Search among crystals that contain germanium for a target band gap

I looked among 10 crystals that contain germanium for a band gap of 1.57 eV, within 0.06 eV. The band gap was calculated for one candidate after another, with HSE06@PBE in GPAW 26.7.0. For the structures I relied on a prior relaxation with PBE.

Below, each candidate is listed with its known mean atomic mass.

| candidate | structure | mean atomic mass (u) |
|---|---|---|
| Ag4GeCS6 | Cm | 59 |
| Ge3SnO8 | Pmmm | 39 |
| GeSn3O8 | R-3 | 46 |
| Mg2GeSnO4 | Pm | 38 |
| SiGeC14 | Imm2 | 17 |
| BeGeAs2 | I-42d | 58 |
| Si3GeC4 | R3m | 26 |
| Si2GeN4 | Imma | 26 |
| Zr3Ge3N8 | R-3m | 43 |
| SiGe5 | Imm2 | 65 |

For crystals that contain germanium, earlier results indicate that a higher mean atomic mass mostly goes with a smaller value of band gap, and I chose the candidates with this in mind.

A first run for Zr3Ge3N8 gives 2.36 eV. Too high, so I looked for a higher mean atomic mass and took Ag4GeCS6 (59 u). The result is 1.54 eV. This crystal is the one I was looking for.